### Finding the biaxial strain in the (010) plane that gives Si3GeO8 (P2/m) a chosen density

Here is our question. At which biaxial strain in the (010) plane does the density of Si3GeO8 (P2/m) reach 4.69 g/cm³, within 0.01 g/cm³? We answer it with rigid-ion Morse calculations in LAMMPS. Only the following settings can be chosen for a run: -2, -1, 0, +1 and +2 %.

Our starting point is 0 %. There the calculation gives 4.58 g/cm³.
The current value is too low. Here the physics helps, since stretching a crystal usually lowers its density. The next setting is therefore −1 %. It gives 4.63 g/cm³.
From the last two runs, a linear estimate gives about −2.2 %. The nearest available setting is −2 %. It yields 4.69 g/cm³.
With 4.69 g/cm³ at −2 %, we are within the tolerance. So −2 % is our result. The search needed three runs.